### SiO2 (P4_12_12): setting the maximum gap near the Fermi level with the share of Si replaced by Au

At what share of Si replaced by Au does the maximum gap near the Fermi level of SiO2 (P4_12_12) come to 3.157 eV, within 0.050 eV? Calculations with HSE06 in VASP 6.6.1 answer this. The atomic positions and cell shapes were relaxed in advance, using r2SCAN. The available settings are limited to 0, 6.25, 12.5 and 25 %.

Our first try is at 6.25 %, which gives 3.272 eV.

Since the value is too high and one run shows no direction, we add a run at 0 %. It comes out at 7.534 eV.

Wrong direction. Switching to the other side, at 25 %, we get 2.815 eV.

The target lies between the results at 6.25 % and 25 %, so we try 12.5 %, which lies between them. It gives 3.148 eV.

That is within the tolerance, so the search ends here.